# Choice of strain along [100] under uniaxial stress for a set band gap of Zn4Si2GeSnN8 (P1)

This entry seeks the strain along [100] under uniaxial stress at which Zn4Si2GeSnN8 (P1) has a band gap of 1.91 eV. A deviation of 0.01 eV is accepted. The runs use PBE in GPAW 26.7.0. Runs are available only at the following settings: -3, -2, -1 and 0 %.

A first calculation at 0 % yields 1.79 eV.

The opening run used the extreme setting at one end. Its value lay below the target. The remaining candidates all lie on one side of it. Of these, -2 % comes next. It yields 1.91 eV. The result matches the target of 1.91 eV within the tolerance. The search stops after two runs.